## Which of the crystals that contain antimony has the wanted Young's modulus

The aim is a Young's modulus of 40.6 GPa, within 6.0 GPa, among 8 crystals that contain antimony. Each candidate gets its own HSE06 calculation in VASP 6.6.1.

Known volumes per atom of the candidates, taken from earlier calculations:

| candidate | structure | volume per atom (Å³) |
|---|---|---|
| TiIrSb | half-Heusler | 18.968 |
| B2SbAs | P-4m2 | 15.670 |
| HfIrSb | half-Heusler | 20.531 |
| CsZnSb | P-6m2 | 36.962 |
| Cd2Si2SbAs3 | C2 | 25.389 |
| CdSiSbAs | I2_12_12_1 | 26.972 |
| Al4GaSb2As3 | I-4m2 | 25.240 |
| MgGeSbAs | I2_12_12_1 | 27.768 |

Previous data on crystals that contain antimony link a larger volume per atom to a lower Young's modulus in most cases, and that steers which candidate comes next.

Starting with Cd2Si2SbAs3, the result is 84.4 GPa. With the value too high, CdSiSbAs comes next for its larger volume per atom of 26.972 Å³, and it gives 77.7 GPa. The linear estimate from the last two results is a volume per atom of about 35.738 Å³. Of the crystals left, CsZnSb, at 36.962 Å³, is nearest, and it gives 42.0 GPa. This is the crystal we were looking for, so the search stops here.